# Identification of a crystal with a prescribed effective electron mass among crystals of space group R-3m that contain selenium

To identify which of 11 crystals of space group R-3m that contain selenium reaches an effective electron mass of 0.46 mₑ within 0.02 mₑ, the effective electron mass is calculated candidate by candidate with r2SCAN as implemented in GPAW 26.7.0.

The minimum direct gap of each candidate, known from earlier calculations, is listed in the following table.

| candidate | minimum direct gap (eV) |
|---|---|
| CsPt2Se3 | 1.2 |
| TlBiSe2 | 0.4 |
| CsBiSe2 | 1.7 |
| Li3AgSe2 | 2.0 |
| LaTlSe2 | 2.6 |
| MgZnSe2 | 1.2 |
| NaGaSe2 | 1.3 |
| NaTlSe2 | 0.6 |
| NaBiSe2 | 1.6 |
| Na2CdSe2O6 | 4.4 |
| LiBiSe2 | 1.4 |

Among crystals of space group R-3m that contain selenium, a larger minimum direct gap has been found in earlier results to go mostly with a larger effective electron mass, and the selection was guided accordingly. The first crystal examined is LaTlSe2, and its effective electron mass is 1.21 mₑ. This result is too high, so a crystal with a smaller minimum direct gap is taken next: TlBiSe2, with a minimum direct gap of 0.4 eV. It gives 0.13 mₑ. The value is too low, and CsBiSe2, having a larger minimum direct gap of 1.7 eV, is therefore examined. It gives 0.20 mₑ. This result is too low, so a crystal with a larger minimum direct gap is taken next: Li3AgSe2, with a minimum direct gap of 2.0 eV. It gives 0.46 mₑ. This crystal meets the target within the tolerance and is thus the one being looked for.